Calculations with VASP 6.6.1 at the r2SCAN level were used to find the strain along [1-100] under uniaxial stress for which the transverse strain of Ag (R-3m) lies within 0.10 % of 0.52 %. Only a fixed set of settings could be run, namely -3, -1.5, +1.5 and +3 %.

The first run, at +1.5 %, gave -0.52 %.

The last result was too low, and because a crystal that is stretched in one direction usually shrinks across it, the following run used -1.5 %. It returned 0.58 %.

This is within the tolerance, so the search ended there after two runs.